**Searching crystals that contain nickel for a target density of states near the Fermi level**

This page records a search among 13 crystals that contain nickel for a density of states near the Fermi level of 0.398 states/eV per atom, with a tolerance of 0.050 states/eV per atom. Each candidate is calculated in turn with PW91 in GPAW 26.7.0. From previous calculations, the mean nearest-neighbour distance of each candidate is as follows.

| candidate | structure | mean nearest-neighbour distance (Å) |
|---|---|---|
| Ni3Pt | Cu3Au type | 2.5854 |
| AlNi2W | Heusler | 2.5602 |
| LiZn2Ni | Heusler | 2.5454 |
| AlNi2Ge | Heusler | 2.5254 |
| NiSi2 | fluorite | 2.3622 |
| Zn2NiAu | Heusler | 2.6422 |
| TiAlNi2 | Heusler | 2.5528 |
| MnInNi2 | Heusler | 2.6204 |
| NiSi | CsCl type | 2.4637 |
| NiPdPtRu | Pmmm | 2.7012 |
| VNi3 | I4/mmm | 2.4961 |
| NiSb | zinc blende | 2.4665 |
| NiRu | P4/mmm | 2.5907 |

For crystals that contain nickel, previous results suggest that the density of states near the Fermi level is usually higher when the mean nearest-neighbour distance is larger. This steers the search.

1. We start with AlNi2Ge, which gives 0.342 states/eV per atom.
2. Too low, then, so we look for a larger mean nearest-neighbour distance and pick LiZn2Ni (2.5454 Å). The result is 0.395 states/eV per atom.

The result meets the target of 0.398 states/eV per atom, so this is the crystal we wanted.